Screening crystals of space group P-6m2 by their volume per atom

This search asks which of 12 crystals of space group P-6m2 reaches a volume per atom of 18.607 Å³, within 0.700 Å³. We use PBE+D3(BJ) in VASP 6.6.1 and calculate one candidate at a time.

The table below gives the known mean atomic mass of each candidate.

| candidate | mean atomic mass (u) |
|---|---|
| NbSbSe4 | 88.4 |
| InBAsN | 53.6 |
| GeSiC2 | 31.2 |
| AlGa3B4P4N4 | 28.7 |
| ZrReSe4 | 98.9 |
| TaMnS4 | 60.7 |
| HgPbSeS | 129.7 |
| VSbP2I2 | 81.4 |
| GaAgSeS | 72.2 |
| MgCuS2 | 38.0 |
| Mo2SeS3 | 61.2 |
| GaAuTe2 | 130.5 |

Earlier results for crystals of space group P-6m2 show that those with a higher mean atomic mass mostly have a larger volume per atom. We used this to guide our choice of candidates.

We begin the search with HgPbSeS and obtain a volume per atom of 31.736 Å³. That lies above the target, so we move to InBAsN, which has a lower mean atomic mass of 53.6 u. The calculation gives 18.262 Å³. So this is the crystal that was sought, and the search ends at this point.